This page follows a search among 15 crystals that contain antimony for a minimum direct gap of 0.44 eV, within 0.08 eV. Each candidate gets its own PBE+D3(BJ) calculation in Quantum ESPRESSO.

The table below lists the formation energy of each candidate from earlier calculations.

\begin{tabular}{lr}
\hline
candidate & formation energy (eV/atom) \\
\hline
CuSbBr2F2 (Pmn2\_1) & -1.15 \\
BiSbS3 (P2\_1/m) & -0.42 \\
BiSb3Te2Se4 (Pm) & -0.22 \\
Sb4Te3S3 (Cm) & -0.19 \\
AlGaSbP (P3m1) & -0.23 \\
Bi2Sb2TeSe3S2 (Pm) & -0.32 \\
BiSbBr6 (R3) & -0.91 \\
Sb2SeSI2 (Pmc2\_1) & -0.51 \\
BiSbSe3 (Cm) & -0.28 \\
K2Be2SbAs (P-6m2) & -0.25 \\
InSb3S6 (R3m) & -0.43 \\
BiSbI3Cl3 (P3) & -0.87 \\
Na3Sb (Fm-3m) & -0.45 \\
LiSbNF (R3m) & -1.10 \\
Cd2SbPS6 (Cm) & -0.38 \\
\hline
\end{tabular}

Among crystals that contain antimony, a higher formation energy mostly goes with a smaller minimum direct gap, according to earlier results. This guides which candidate we try.

We begin with Sb2SeSI2 and obtain a minimum direct gap of 1.42 eV. This is too high, so we move to a crystal with a higher formation energy: Sb4Te3S3, with -0.19 eV/atom. It gives 0.25 eV. Fitting a straight line to the last two results gives about -0.24 eV/atom for the formation energy. The closest candidate left is AlGaSbP (-0.23 eV/atom), which yields 0.25 eV. Since the value is too low, we try Bi2Sb2TeSe3S2, which has a lower formation energy (-0.32 eV/atom). It gives 0.22 eV. Contrary to the rule of thumb, the value for Bi2Sb2TeSe3S2 lies further off, so the formation energy is not the whole story. We need a higher result, so we take BiSbS3, with a lower formation energy of -0.42 eV/atom. The calculation gives 0.46 eV. That makes this crystal the one we want, and we stop here.